Screening of crystals of space group Cm by minimum direct gap

Which of 9 crystals of space group Cm has a minimum direct gap of 0.4 eV, within 0.1 eV? Candidates were calculated one at a time with PBEsol in Quantum ESPRESSO 7.5. Earlier calculations had already given the formation energy of every candidate. These values are listed below.

```
candidate,formation energy (eV/atom)
Al4GaB3As8,-0.0738
MgHfAl4N6,-1.4342
AlGaIn2P4,-0.3201
Al4SbAsP2,-0.3927
ScAl2InS6,-1.1347
K3Na3Cu6As4,-0.2376
Al3Ga2P5,-0.5067
Ga2B3N5,-0.8002
Mg5PbSe4S2,-1.0929
```

Previous results for crystals of space group Cm indicated that the minimum direct gap mostly fell as the formation energy rose, those with a higher formation energy having a smaller minimum direct gap. The search followed this. For Al4SbAsP2, the first candidate, the minimum direct gap came out as 0.8 eV. Too high, so the search moved to a higher formation energy, choosing K3Na3Cu6As4 at -0.2376 eV/atom. It gave 0.7 eV. The value was above the target. A higher formation energy was needed, and Al4GaB3As8, at -0.0738 eV/atom, gave 0.4 eV. The crystal sought had been found, after three runs.